Using MACE 0.3.16 with MACE-MPA-0, we calculate the maximum zone-centre phonon frequency without LO shift of 12 crystals of the NiAs type, one at a time, looking for a value of 341.6 cm⁻¹ within 7.0 cm⁻¹. We already know the mean atomic mass of all the candidates. The values are listed below.

```
candidate  mean atomic mass (u)
RhTe                        115
NiPd                         83
PtSb                        158
ZrTe                        109
CoTe                         93
PtBi                        202
RhB                          57
FeSb                         89
NiBi                        134
ZrS                          62
NiP                          45
TiS                          40
```

Earlier results for crystals of the NiAs type show that those with a higher mean atomic mass mostly have a lower maximum zone-centre phonon frequency without LO shift, and we use this to guide the choice.

For PtBi, the first candidate, the calculated maximum zone-centre phonon frequency without LO shift is 139.1 cm⁻¹.

To bring the value up, we pick a crystal with a lower mean atomic mass: CoTe, at 93 u. This gives 228.2 cm⁻¹.

This is too low, so the next candidate should have a lower mean atomic mass: TiS, with 40 u. It gives 339.8 cm⁻¹.

The target of 341.6 cm⁻¹ is met within the tolerance, so this is the crystal we wanted.